This search looks for the share of Se replaced by S that gives Bi2TeSe2 (R-3m) a band gap of 2.47 eV, to within 0.02 eV. Each run is a PBEsol0 calculation in VASP 6.6.1. The calculations used structures relaxed beforehand with HSE06+D3. The possible settings are 0, 33.3, 66.7, 83.3 and 100 %. Values between them were not calculated.

A first calculation at 33.3 % yields 2.19 eV. The result is too low. A second run at 0 % shows the direction. It gives 1.98 eV. A linear estimate from the last two runs puts the target near 78 %. The closest setting is 83.3 %, which gives 2.42 eV. The last two runs define a straight line. It meets the target at about 93 %. The next run is at 100 %, the nearest setting. The result is 2.51 eV. No available setting met the tolerance. The target of 2.47 eV lies between the results for 83.3 % and 100 %, but neither is close enough. The closer result came from 100 %, with 2.51 eV. A straight line between the two results reaches 2.47 eV at about 93 %.

All runs are given in the following table. They appear in the order in which they were made.

| share replaced (%) | band gap (eV) |
|---|---|
| 33.3 | 2.19 |
| 0 | 1.98 |
| 83.3 | 2.42 |
| 100 | 2.51 |